# PtSe2 (CdI2 type): finding the pressure that gives a chosen Fermi velocity

At what pressure does the Fermi velocity of PtSe2 (CdI2 type) reach 4.98 ×10⁵ m/s, within 0.02 ×10⁵ m/s? Calculations with LDA in Elk answer this question. Before these calculations, the structures were relaxed with PBE+D3(BJ). Runs are possible at 0, 1, 2 and 3 GPa and at no other setting.

The first run, at 0 GPa, gives 4.67 ×10⁵ m/s.

With the first run at the edge of the range and its value too low, one side of the range is closed. The next run is at 2 GPa. Its value is 4.91 ×10⁵ m/s.

A straight line through the last two runs reaches the target at about 2.6 GPa. The nearest available setting is 3 GPa, and it gives 4.99 ×10⁵ m/s.

The tolerance is satisfied. The search therefore ends.